We wish to know the biaxial strain in the (001) plane at which the minimum direct gap of Hf2SiSnO8 (I-4m2) comes to 4.41 eV, give or take 0.02 eV. Calculations with LAK, carried out in VASP, will settle the question. Runs are available at -3, -1.5, 0, +1.5 and +3 % only, so the answer must be sought among these settings.

A first calculation at 0 % yields 4.26 eV. This is too low, and a single run cannot tell us which way to go, so a second run is made at -3 %. It gives 4.40 eV. This meets the target of 4.41 eV within the tolerance, and the search ends after two runs.